### Minimum direct gap target across films that contain nitrogen

Search across 12 films that contain nitrogen. Target minimum direct gap: 1.41 eV ± 0.10 eV. Each candidate is run with r2SCAN in VASP 6.6.1.

Earlier calculations supply mean nearest-neighbour distance for all candidates, listed below.

```
candidate        crystal structure    film  mean nearest-neighbour distance (Å)
YSc2InN4(100)               I4/mmm  11.6 Å                                2.261
ScBN2(11-20)                  P3m1   4.6 Å                                1.629
Si2N2O(010)                 Cmc2_1   5.5 Å                                1.627
Al2InN3(110)                Cmc2_1  14.7 Å                                1.908
Sr4MgZnN4(100)                Cmmm  10.8 Å                                2.165
Al2PN(11-20)                   R3m   6.9 Å                                1.963
YSc5N6(010)                   Cmmm  13.6 Å                                2.228
AlBN2(11-20)                  P3m1  10.0 Å                                1.596
Al3InN4(010)                    Cm   6.4 Å                                1.856
AlIn2P2N(11-20)               P3m1   3.8 Å                                2.178
NbN(110)                    I4_1md   5.1 Å                                2.115
Sc3AlN4(11-20)                R-3m   6.2 Å                                2.000
```

Guide for the selection: in earlier results for films that contain nitrogen, mean nearest-neighbour distances and minimum direct gaps mostly move in opposite directions.

The first crystal calculated is AlIn2P2N(11-20), with a minimum direct gap of 2.21 eV.

Result too high. Next candidate YSc2InN4(100), mean nearest-neighbour distance 2.261 Å, larger than before. Result 1.35 eV.

The result is close enough to 1.41 eV, so this crystal is the one. Search finished.